The aim is to find the pressure at which RuPbBi2O6 (Pmm2) has a density of 9.445 g/cm³, to within 0.070 g/cm³. Calculations use r2SCAN in the unnamed plane-wave code. We can run the calculation at 0, 4, 8 and 12 GPa, but not at any other setting.

The search begins at 0 GPa, which gives 8.307 g/cm³. The current result is too low, and pressure raises the density. The search accordingly continues with 8 GPa and obtains 9.442 g/cm³. That meets the target of 9.445 g/cm³ within the tolerance. The search ends after two runs.